Search for a target formation energy among crystals that contain calcium

Among 11 crystals that contain calcium, the one with a formation energy of −1.747 eV/atom, within 0.090 eV/atom, is sought. Candidates are calculated one after another with r2SCAN, using VASP.

The table below lists the volume per atom of each candidate as obtained in earlier calculations.

| candidate | structure | volume per atom (Å³) |
|---|---|---|
| CaLiP | P-62m | 19.4 |
| Na2CaYCuS4 | P-42m | 25.2 |
| CaYFe2O5 | P4/mmm | 12.0 |
| CaRuO3 | Cmcm | 11.1 |
| SrCaTaGaO6 | I-4 | 12.0 |
| Ca3GeSe4 | Pmmm | 25.5 |
| CaZnHgS3 | P3m1 | 25.3 |
| CaLaAlO4 | I4mm | 12.1 |
| SrCaZr2O6 | Imm2 | 13.6 |
| CaHfS3 | P3m1 | 22.0 |
| CaTi2O5 | Cmcm | 14.9 |

For crystals that contain calcium, a larger volume per atom has in earlier results usually been accompanied by a higher formation energy. The next candidate was selected accordingly.

CaZnHgS3 is calculated first and gives −1.020 eV/atom. To lower the result, a candidate with a smaller volume per atom is selected: CaHfS3 (22.0 Å³), giving −1.809 eV/atom. With a value of −1.809 eV/atom, CaHfS3 meets the target of −1.747 eV/atom. The search required two runs.